Setting the mean nearest-neighbour distance of BeBr2 (Ibam) by adjusting the share of Br replaced by Cl

The aim of this search is to find the share of Br replaced by Cl at which the mean nearest-neighbour distance of BeBr2 (Ibam) reaches 2.1084 Å, within 0.0080 Å. The question is answered with r2SCAN+D3(BJ) calculations in VASP 6.6.1. For this question, the available settings are 0, 25, 50, 75 and 100 %. Runs at any setting in between cannot be made.

Starting at 50 %, the calculation returns 2.0799 Å. This falls short of the target. To learn which way the setting has to go, a second run is made at 100 %, giving 2.0258 Å.

A straight line through the last two results reaches the target at about 24 %. The nearest available setting is 25 %, which gives 2.1073 Å. This is within the tolerance, and the search ends here after three runs.